### Choosing the biaxial strain in the (0001) plane for a wanted mean nearest-neighbour distance of Cd2PCl (R3m)

The mean nearest-neighbour distance of Cd2PCl (R3m) should come to 2.570 Å, within 0.001 Å. Runs with vdW-DF-cx in SIESTA search for the biaxial strain in the (0001) plane that gives it. We can run at 0, +0.8, +1.6 and +2.4 % only.

The search starts at 0 %, which gives 2.548 Å. The value so far is too low. Since stretching a crystal usually moves its atoms apart, the next run uses +1.6 %, which gives 2.563 Å.

From the last two runs, a straight line points to about +2.35 %. Running at the nearest setting, +2.4 %, gives 2.570 Å. The target, 2.570 Å, is reached within tolerance, so the search ends here after three runs.